### Finding the biaxial strain in the (001) plane at which AlAgTe2 (I-42d) attains a chosen volume per atom

At what biaxial strain in the (001) plane does AlAgTe2 (I-42d) reach a volume per atom of 30.14 Å³, within 0.01 Å³? I addressed this with a series of SevenNet-l3i5+D3(BJ) calculations in SevenNet. Calculations can be carried out only at the following settings: 0, +0.75, +1.5 and +2.25 %.

The initial calculation at +0.75 % resulted in 30.23 Å³.

It is known that stretching a crystal usually gives it more volume. As my value so far was too high, I moved to 0 %, where the calculation gave 30.14 Å³. With this value inside the tolerance, I stopped the search after two runs in total.